For Al7GaP8 (Pm) I wanted the strain along [010] under uniaxial stress at which the mean nearest-neighbour distance reaches 2.3516 Å, within 0.0007 Å. I searched for it with PBEsol calculations in VASP. The available settings are -2, -1, 0, +1 and +2 %. No runs are possible between or beyond these values.

The search began at +1 %, with a result of 2.3652 Å. At this point the result was too high. It is known that stretching a crystal usually moves its atoms apart, and that told me which side to search on. The next setting was -1 %, with a result of 2.3578 Å. Drawing a straight line through the last two results, I expected the target near -2.7 %. The closest setting I could use was -2 %, which gave 2.3514 Å. Since this lies within the tolerance, no further runs were needed. The search took three runs in total.